## A hunt through crystals of four elements for a given density

Among 12 crystals of four elements, we search for one with a density of 5.5 g/cm³, within 0.1 g/cm³, calculating each candidate in turn with SevenNet-l3i5 in SevenNet 0.13.0. The following table gives the known mean atomic mass of each candidate.

```
candidate   structure  mean atomic mass (u)
Ba2SnPbO6      P4/mmm                  69.7
Sr2HfNbO6        I4/m                  54.3
ScGaIn2O6       P-6m2                  44.0
W2SiGeO8          I-4                  49.7
InAuAsCl       Pmn2_1                 105.5
ZrPdTe2S2        P2/m                  86.2
Sr2TiSnO6        Amm2                  43.8
Sr2HfSnO6      P4/mbm                  56.8
YSc2AlN4           Cm                  32.7
ZrCrN2Cl         F222                  41.3
ScAl2InO6       P-3m1                  31.0
ZnCu2SiTe4      I-42m                  91.4
```

In earlier results for crystals of four elements, candidates whose mean atomic mass is higher mostly have a density that is higher. This guides which one the search tries.

1. The search starts with ScGaIn2O6. Its density is 5.8 g/cm³.
2. That is too high, so we pick a crystal with a lower mean atomic mass: ZrCrN2Cl, with 41.3 u. It gives 4.5 g/cm³.
3. Too low. We turn to Sr2TiSnO6, whose mean atomic mass is higher at 43.8 u, and obtain 5.5 g/cm³.

With that, the search finds its crystal and ends.